For ZnNi (P4/mmm), the aim is a maximum zone-centre phonon frequency without LO shift of 243.9 cm⁻¹ within 0.5 cm⁻¹, reached by varying the biaxial strain in the (001) plane. The runs use PBE in VASP 6.6.1. Runs can be carried out at 0, +1, +2 and +3 %, and at no other setting.

At 0 %, the initial run gives 248.8 cm⁻¹. The value from the first run, made at the end of the available range, is too high. The search accordingly moves to the settings that remain on one side, beginning with +1 %, which gives 246.2 cm⁻¹. By a linear estimate through the last two points, the target lies at about +1.9 %. The next run therefore uses +2 % and gives 243.6 cm⁻¹. This is within the tolerance, and the search ends after three runs.